Suppose we need SiCO4 (I4_1md) with a minimum direct gap of 7.053 eV, within 0.008 eV. Which strain along [110] under uniaxial stress achieves this? Calculations with HSE06@PBE in GPAW 26.7.0 will tell. The crystal structures used here had previously been relaxed with r2SCAN. Calculations are available only at the following settings: -2.4, -1.2, 0, +1.2 and +2.4 %.

The first run, at 0 %, gives 7.098 eV. The value is too high, but one result does not show the direction. A second run at -1.2 % gives 7.129 eV.

From a linear estimate based on the last two results, the target lies near +1.7 %. At +1.2 %, the closest setting, the result is 7.054 eV. With this result inside the tolerance, the search ends after three runs.